Which of these 10 crystals of space group P4/mmm has a heat capacity at 300 K of 24.9 J/(K·mol of atoms), within 0.1 J/(K·mol of atoms)? We calculate the heat capacity at 300 K one candidate at a time with PBEsol in VASP 6.6.1. The table below collects the mean nearest-neighbour distance of each candidate, taken from earlier calculations.

| candidate | mean nearest-neighbour distance (Å) |
|---|---|
| TaNbMo2 | 2.7655 |
| ScZrRu2 | 2.7705 |
| AgPd | 2.7830 |
| TiVC2 | 2.0982 |
| RhIr | 2.6888 |
| SrAg | 3.3298 |
| TiAl | 2.7976 |
| LaPbS2 | 2.9278 |
| CaLa | 3.6239 |
| SnPbTe2 | 3.1849 |

For crystals of space group P4/mmm, past results suggest that a higher heat capacity at 300 K usually comes with a larger mean nearest-neighbour distance. We pick candidates with that in mind.

The first candidate is RhIr, and it gives 24.7 J/(K·mol of atoms). Too low. Going to a larger mean nearest-neighbour distance, we tried TaNbMo2 (2.7655 Å) and got 24.0 J/(K·mol of atoms). The result for TaNbMo2 moved away from the target, against the rule of thumb, so the mean nearest-neighbour distance is not all that matters. We carry on with the search. To bring the value up to the target, we chose a crystal with a larger mean nearest-neighbour distance, namely LaPbS2 at 2.9278 Å. The result is 24.9 J/(K·mol of atoms). This crystal meets the target of 24.9 J/(K·mol of atoms), which completes the search.